Using LDA in SIESTA, I searched 10 crystals that contain copper for a volume per atom of 13.2 Å³, within 0.3 Å³, one calculation at a time.

The table gives the mean atomic mass of each candidate, which I knew beforehand:

| candidate | mean atomic mass (u) |
|---|---|
| Cu3Au3Sn2 (Amm2) | 127.4 |
| CuSe2 (Pnnm) | 73.8 |
| Cu3N (ReO3 type) | 51.2 |
| Cu6AuPt (Fm-3m) | 96.7 |
| TiAlCu2 (P4mm) | 50.5 |
| GaCuTe2 (I-42d) | 97.1 |
| Al3NiCuRh (Cmcm) | 51.0 |
| MnCu2SnS4 (I-42m) | 53.6 |
| Ti2CuAg (P4mm) | 66.8 |
| AlCuH4 (Cmmm) | 15.8 |

To pick the next candidate, I leaned on a pattern seen in earlier results for crystals that contain copper: where the mean atomic mass is higher, the volume per atom is mostly larger as well.

The search opens with Ti2CuAg, whose volume per atom turns out to be 14.6 Å³. Since the value is too high, I chose MnCu2SnS4, with a mean atomic mass of 53.6 u, which is lower. The result is 19.0 Å³. The rule of thumb failed for MnCu2SnS4, whose result moved away from the target. So the mean atomic mass is only part of the picture, and I continued. Since the value is too high, I chose AlCuH4, with a mean atomic mass of 15.8 u, which is lower. The result is 7.8 Å³. Since the value is too low, I chose TiAlCu2, with a mean atomic mass of 50.5 u, which is higher. The result is 13.0 Å³. This crystal fits the target of 13.2 Å³, and I stopped there after four runs.